# Selecting one of the crystals of space group Pmn2_1 by its volume per atom

Calculations with PET-OMat-S in UPET are run on 14 crystals of space group Pmn2_1, one after the other, until one has a volume per atom of 11.19 Å³ within 0.80 Å³.

The table below gives the known mean atomic mass for each candidate.

| candidate | mean atomic mass (u) |
|---|---|
| GaAlAs2 | 62 |
| TiCrO4 | 27 |
| FeBiI | 131 |
| CoAuSi2 | 78 |
| SiGe2C | 46 |
| Cu3PS4 | 44 |
| In2TeS | 97 |
| NbPd2MoSi2 | 76 |
| HgCdSe2 | 118 |
| CdGeB2C | 44 |
| HfTiN | 80 |
| CoPtSiGe | 89 |
| Ga2SbAs | 84 |
| MnFeP2 | 43 |

The choice is guided by earlier results for crystals of space group Pmn2_1. In these, the volume per atom is mostly larger where the mean atomic mass is higher. The search begins with HfTiN. The calculated volume per atom is 14.01 Å³. Too high. Next is GaAlAs2, whose mean atomic mass is lower at 62 u. The result is 23.67 Å³. This goes against the rule of thumb: GaAlAs2 moved the value away from the target. So the mean atomic mass alone does not decide it. We continue. To bring the value down, a crystal with a lower mean atomic mass is chosen. This is TiCrO4 (27 u), which gives 11.28 Å³. This crystal matches the target. No further candidates are needed.